The task is to find the strain along [001] under uniaxial stress at which Fe2Ni2PdPt3 (Pmm2) has a density of 13.860 g/cm³, within 0.006 g/cm³. I use MACE-MPA-0 calculations in MACE 0.3.16 for it. Keep in mind that the setup allows -2.4, -1.6, -0.8 and 0 % and nothing else.

At 0 %, the first run comes out at 13.848 g/cm³.

At this point the result is too low, and stretching a crystal usually lowers its density. That points to -0.8 %, and the run there gives 13.877 g/cm³.

Although 13.860 g/cm³ falls between the results for the neighbouring settings -0.8 % and 0 %, neither of them comes within the tolerance, so the search ends without a match. Of the two, 0 % comes closest with 13.848 g/cm³, and interpolating linearly between them puts the target near -0.33 %.